Which of 14 germanium vacancies has a defect formation energy of 8.44 eV, within 0.30 eV? To answer this, the defect formation energy was calculated one candidate at a time using SevenNet-0 in SevenNet 0.13.0. For each of the candidates, the outward shift of the neighbours had already been calculated previously, and the values are listed below.

| candidate | crystal structure | defect | mean outward shift of neighbours (Å) |
|---|---|---|---|
| GeP | – | Ge vacancy (site 2 of 3), sheet, cell of 35 atoms | -0.15 |
| Mg4SiGe | P4/mmm | Ge vacancy, cell of 23 atoms | -0.04 |
| Ge3N4 | P31c | Ge vacancy (site 2 of 2), cell of 27 atoms | -0.03 |
| Si7Ge | R3m | Ge vacancy, cell of 31 atoms | -0.24 |
| SiGe | P3m1 | Ge vacancy (site 1 of 3), +1.5% biaxial strain in the (0001) plane, cell of 23 atoms | -0.23 |
| Si7Ge3 | R3m | Ge vacancy (site 3 of 3), cell of 29 atoms | -0.32 |
| ZrHfTiGeO8 | I-4 | Ge vacancy, cell of 59 atoms | 0.19 |
| Si5Ge2 | R-3m | Ge vacancy (next to 1 Ge and 3 Si), cell of 41 atoms | -0.29 |
| Si2GeSn3 | P3m1 | Ge vacancy, cell of 23 atoms | -0.36 |
| Si3Ge3SnC | R3m | Ge vacancy, cell of 31 atoms | -0.25 |
| Si11Ge | P3m1 | Ge vacancy, cell of 47 atoms | -0.24 |
| Si3Ge2 | R3m | Ge vacancy (site 3 of 4), cell of 29 atoms | -0.27 |
| Si3Ge4 | R3m | Ge vacancy (site 1 of 8), cell of 41 atoms | -0.64 |
| Si5Ge3 | Cm | Ge vacancy (site 1 of 3), cell of 31 atoms | -0.64 |

Previous results for germanium vacancies reveal a tendency for a larger outward shift of the neighbours to accompany a higher defect formation energy, and the candidates were chosen with this in mind. The first candidate is the Ge vacancy in Mg4SiGe, whose defect formation energy comes out as 1.99 eV. This is too low, so the next candidate should have a larger outward shift of the neighbours: the Ge vacancy in ZrHfTiGeO8, with an outward shift of the neighbours of 0.19 Å, which gives 10.93 eV. The result is too high, which points to a smaller outward shift of the neighbours. The next candidate is therefore the Ge vacancy in Ge3N4, with an outward shift of the neighbours of -0.03 Å, and it gives 8.32 eV. This meets the target of 8.44 eV within the tolerance, so the search ends with this crystal after three runs.